We look for the share of N replaced by C at which ScN (rock salt) has a volume per atom of 12.632 Å³. A deviation of up to 0.070 Å³ is accepted. The calculations use MACE-MPA-0 in MACE. The only settings that can be computed are 0, 25, 50, 75 and 100 %.

The search starts at 100 %. The result is 12.842 Å³. With the starting setting at the edge of what is available and its result above the target, the search can only proceed in one direction. It moves to 50 %, where the calculation returns 12.345 Å³. Drawing a straight line through the last two results gives about 79 % for the target. The nearest setting available is 75 %. It yields 12.594 Å³. This value is close enough to 12.632 Å³. The search ends after three runs.